I searched for the biaxial strain in the (110) plane at which the calculated volume per atom of Mg2NF (I4_1/amd) equals 10.71 Å³ within 0.03 Å³. All runs used PBEsol in VASP. I could run the calculations only at the following settings: -2, -1, 0, +1 and +2 %.

A first run at 0 % resulted in 10.95 Å³. The last result was too high, and because stretching a crystal usually gives it more volume, the following run used -1 %. It returned 10.77 Å³. The last step went the right way but not far enough, so I continued to -2 %, which gave 10.60 Å³. This search found no suitable setting. For the neighbouring settings -2 % and -1 %, the results lie on either side of 10.71 Å³, each outside the tolerance. I take -1 %, at 10.77 Å³, as the closest, and linear interpolation suggests about -1.4 %.